We sought the biaxial strain in the (001) plane at which VW (Cmmm) had a strain normal to the plane of -1.9 %, within 0.2 %, and answered the question with PBEsol in Quantum ESPRESSO. No settings other than -2, -1, +1 and +2 % could be used for the runs.

Starting at +1 %, the calculation gave -1.0 %. Because a crystal that is stretched in a plane usually gets thinner across it, and the value up to this point was too high, +2 % was taken as the next setting. It yielded -1.9 %. This lay within the tolerance of the target, and the search ended there after two runs.